Among 9 crystals that contain magnesium, which one has a volume per atom of 21.5 Å³, within 0.6 Å³? We calculate the volume per atom one candidate at a time with PBE in CP2K.

Each candidate's mean atomic mass is already available, as listed here:

| candidate | structure | mean atomic mass (u) |
|---|---|---|
| Mg3CdS4 | P-6m2 | 39.2 |
| Lu3YMg2 | C2 | 110.4 |
| CaMgHfGe2 | Cmmm | 77.6 |
| MgAl2C2 | P-3m1 | 20.5 |
| YMgScOs | F-43m | 87.1 |
| MgZnO2 | R3m | 30.4 |
| Mg2CuGe | F-43m | 46.2 |
| MgHf4Al6Au | C2/m | 91.4 |
| MgZn2Cd2Te5 | C2/m | 101.8 |

Among earlier results for crystals that contain magnesium, those with a higher mean atomic mass mostly have a larger volume per atom, so that is what guides the choice here.

The first candidate is MgZn2Cd2Te5, with a volume per atom of 27.0 Å³.

We're above the target, so we pick CaMgHfGe2, whose mean atomic mass of 77.6 u is lower. That gives 21.4 Å³.

This is the one we wanted, and the search ends after two runs.